This search covers 16 crystals that contain aluminium. We seek a shear modulus of 17.47 GPa within 4.00 GPa. Each candidate is calculated in turn with PET-OMat-S in UPET.

The table lists the formation energy of each candidate, taken from earlier calculations.

```json
[
  {"candidate": "Al9Pt2 (P2_1/c)", "formation energy (eV/atom)": -0.4762},
  {"candidate": "Al3In2Bi5 (R3m)", "formation energy (eV/atom)": 0.0896},
  {"candidate": "Al4Ni3Cu2Ru (P3m1)", "formation energy (eV/atom)": -0.3009},
  {"candidate": "Al2In4As5P (P1)", "formation energy (eV/atom)": -0.3171},
  {"candidate": "ScAlGa2N4 (R3m)", "formation energy (eV/atom)": -0.7842},
  {"candidate": "Al3Ga2Sb4P (R3m)", "formation energy (eV/atom)": -0.1897},
  {"candidate": "Y5Al3N8 (C2/m)", "formation energy (eV/atom)": -1.3494},
  {"candidate": "Al3Ga3In2N8 (Pm)", "formation energy (eV/atom)": -0.6685},
  {"candidate": "ZrZnAl2N4 (Pm)", "formation energy (eV/atom)": -1.1072},
  {"candidate": "AlGa4In3N8 (Pm)", "formation energy (eV/atom)": -0.3762},
  {"candidate": "Al3Ga4N7 (R3m)", "formation energy (eV/atom)": -0.9090},
  {"candidate": "ZnAl2FeNi2 (Pm)", "formation energy (eV/atom)": -0.4028},
  {"candidate": "TiAl3Co3W (P-4m2)", "formation energy (eV/atom)": -0.2046},
  {"candidate": "Nb4AlN5 (C2/m)", "formation energy (eV/atom)": -0.9915},
  {"candidate": "Al2CoNi (Cmmm)", "formation energy (eV/atom)": -0.6169},
  {"candidate": "AlGa3In2P6 (Cm)", "formation energy (eV/atom)": -0.3767}
]
```

Among crystals that contain aluminium, those with a higher formation energy mostly have a lower shear modulus, according to earlier results. The search uses this trend. We start with AlGa3In2P6. It gives 40.57 GPa. Since the value is too high, we try Al3Ga2Sb4P. Its formation energy of -0.1897 eV/atom is higher. The result is 30.28 GPa. A linear estimate from the last two results points to a formation energy near 0.0431 eV/atom. The closest remaining candidate is Al3In2Bi5 (0.0896 eV/atom). Its result is 16.62 GPa. This crystal matches the target of 17.47 GPa. No further candidates are needed.